### Progress report: thickness of a film with (11-20) faces and the band gap of AlH3 (R-3c)

For AlH3 (R-3c), I want to know at which thickness of a film with (11-20) faces the band gap equals 2.0 eV to within 0.1 eV. I run SIESTA 5.4.2 with PBE at a series of settings to find out. All structures were relaxed beforehand with PBEsol, and I kept them fixed for the calculations reported here. For this question I am limited to the settings 4.4, 6.6, 8.8 and 11 Å, and I cannot place runs between them.

My first calculation was at 4.4 Å. The result is 3.1 eV. Since the first value, taken at one end of the available settings, was too high, the remaining candidates all lie on a single side. Next comes 8.8 Å, and it gives 2.2 eV.

The direction was right, but the step was too short. The next run, further on at 11 Å, gives 2.0 eV. With that, the target of 2.0 eV is met within the tolerance, after three runs in total.